Calculations with PBEsol in VASP are used to determine the biaxial strain in the (001) plane at which Al2CoAg (P4/mmm) reaches a maximum atomic spin moment of 0.35 μB, allowing a deviation of 0.01 μB. Calculations are available only at -3.6, -2.4, -1.2 and 0 %, so the answer can be given only in terms of these settings.

At 0 %, the initial run produces 0.53 μB.

The opening run used a setting at the limit of the range, and its value turned out to be too high. This left only one side of the range open, so the search moved on to -2.4 %, where the value was 0.41 μB.

From a straight line through the last two results, the target should be reached at about -3.6 %, and the run at the nearest available setting, -3.6 %, yields 0.35 μB.

Since this agrees with the target of 0.35 μB within the tolerance, no further runs are needed.